Among 14 crystals of space group Amm2, I searched for one with an effective hole mass of 1.079 mₑ, to within 0.080 mₑ, calculating candidates one by one with PBE in the unnamed code. I list the minimum direct gap of each candidate here, as known from earlier calculations.

| candidate | minimum direct gap (eV) |
|---|---|
| TaPb2BiO6 | 2.06 |
| Ga4AsP3 | 1.10 |
| NaYZr2O6 | 3.87 |
| SnAs2H5CI3 | 1.11 |
| LiYZr2O6 | 3.94 |
| SrPbBi4O8 | 1.43 |
| KYZr2O6 | 4.16 |
| CsLaZr2O6 | 3.42 |
| KLiAu2S2 | 2.12 |
| VGe2SbO6 | 1.67 |
| K5LiS6 | 1.71 |
| SnP2H5CI3 | 1.50 |
| RbK5S6 | 1.73 |
| AlGa3P4 | 1.63 |

For crystals of space group Amm2, earlier results suggest that the effective hole mass is mostly larger when the minimum direct gap is larger. I pick the next candidate with this in mind.

The first run, on VGe2SbO6, gives 1.244 mₑ. To bring the value down I go to a smaller minimum direct gap: SrPbBi4O8 at 1.43 eV gives 1.030 mₑ. That matches the target of 1.079 mₑ, so the search ends here after two runs.